To find which of 8 crystals of the NiAs type has a maximum zone-centre phonon frequency without LO shift of 457 cm⁻¹ within 8 cm⁻¹, candidates are calculated singly with HISS in the unnamed code. For each candidate, the mean atomic mass is known in advance:

```
candidate  mean atomic mass (u)
TiS                       39.96
NbSe                      85.94
NbN                       53.46
TiSn                      83.29
NbS                       62.48
NbTe                     110.25
TiGe                      60.25
TiSi                      37.98
```

Earlier results for crystals of the NiAs type show that those with a higher mean atomic mass mostly have a lower maximum zone-centre phonon frequency without LO shift. This trend guided the choice of candidates.

A first calculation for TiGe yields 326 cm⁻¹. Too low, so the search moves to a lower mean atomic mass. TiS, with 39.96 u, gives 356 cm⁻¹. Since the value is below the target, TiSi is chosen for its lower mean atomic mass of 37.98 u. Its result is 451 cm⁻¹. The search ends with TiSi: its value of 451 cm⁻¹ meets the target after three runs.